**Tuning the ionisation energy of AlGa2As3 (P3m1) by thickness of a film with (11-20) faces**

The aim was to find the thickness of a film with (11-20) faces that brings the ionisation energy of AlGa2As3 (P3m1) to 5.424 eV, within 0.010 eV. I calculated it with r2SCAN in GPAW. Calculations are possible at 4, 6, 8 and 10 Å only, and at no other setting.

The first run, at 10 Å, gives 5.346 eV. The first run was at an extreme setting and gave a value that was too low. Only settings on one side of it remain, so I continued with 6 Å, which gives 5.420 eV. I accepted this value, since it lies within the tolerance, and made no further runs.